**Crystals that contain aluminium: search for a given shear modulus**

Among 14 crystals that contain aluminium, we looked for a shear modulus of 94 GPa to within 4 GPa, calculating one candidate at a time with MACE-MPA-0+D3(BJ) in MACE. Values of formation energy for all candidates were available from earlier calculations:

| candidate | structure | formation energy (eV/atom) |
|---|---|---|
| Li2AlGaO4 | Pc | -2.5810 |
| Al3GaSe6 | R3 | -0.7258 |
| Al5As3P2 | R3m | -0.4800 |
| LaYAl2O6 | Imm2 | -3.5593 |
| BaTiAl2O6 | P4/mmm | -2.7622 |
| AlGa2Sb3 | P3m1 | -0.1030 |
| AlInCu2O4 | C2/m | -1.6877 |
| AlGa2In3As3P3 | P31c | -0.2367 |
| AlGa2In5Te3Se5 | Pm | -0.4197 |
| ScAl2Ag3O6 | C2/m | -2.2172 |
| AlGa5As6 | Cm | -0.3381 |
| AlHO2 | Pmn2_1 | -2.5159 |
| AlGaIn2Te4 | P3m1 | -0.2857 |
| Al3Ga5Se8 | P3m1 | -0.6382 |

We used a trend from earlier results for crystals that contain aluminium: those with a higher formation energy mostly have a lower shear modulus.

The search began with AlGa2In3As3P3. Its shear modulus was 28 GPa.

The value was below the target. We moved to a lower formation energy and took ScAl2Ag3O6 (-2.2172 eV/atom), which gave 63 GPa.

Too low. The next candidate, BaTiAl2O6, had a lower formation energy of -2.7622 eV/atom and came out at 93 GPa.

The result was within the tolerance, and the search ended with this crystal.